Searching crystals that contain tin for a given effective electron mass

This section looks for one among 15 crystals that contain tin with an effective electron mass of 0.34 mₑ, within 0.02 mₑ. Candidates are calculated one at a time with GLLB-SC in GPAW 26.7.0. The structures used here come from an earlier relaxation with PBE. Below, the minimum direct gap of each candidate is given. All values stem from earlier calculations.

| candidate | structure | minimum direct gap (eV) |
|---|---|---|
| HfSnS4 | Imma | 1.20 |
| MgZn2SnO4 | P-42m | 1.83 |
| TiSnO4 | Pnc2 | 5.15 |
| Na2SrSnO4 | P-6m2 | 2.46 |
| ZnSn5Se6 | R3 | 1.17 |
| Sn3N4 | I-43d | 0.98 |
| Ge3Sn3N8 | P-6 | 1.69 |
| Zr2SnN4 | Imma | 2.99 |
| CaSnO3 | cubic perovskite | 4.31 |
| BaAg2SnS4 | I222 | 2.02 |
| Si5SnC6 | P31m | 4.05 |
| Ge3Sn3N8 | R3 | 1.45 |
| Si2SnO6 | C222 | 6.17 |
| Ge3SnO8 | Cmmm | 2.60 |
| Si3Ge3SnC | Cm | 0.47 |

The choice is guided by earlier results. For crystals that contain tin, those with a larger minimum direct gap mostly show a larger effective electron mass. The first candidate is Si5SnC6. Its effective electron mass comes out as 0.41 mₑ. This is too high. So the next candidate should have a smaller minimum direct gap. It is Zr2SnN4, with a minimum direct gap of 2.99 eV. It gives 0.35 mₑ. This crystal fits. Two runs were made in all.